Target: a density of states near the Fermi level of 0.44 states/eV per atom for VMnB4 (Pmmm), within 0.01 states/eV per atom. Setting: biaxial strain in the (100) plane. Method: PBE in VASP. Calculations are available only at -2.4, -1.2, 0, +1.2 and +2.4 %.

Run one uses 0 % and gives 0.41 states/eV per atom.

This falls short of the target. A single run gives no direction. At +1.2 %, the result is 0.44 states/eV per atom.

This is within the tolerance of the target, so the search stops.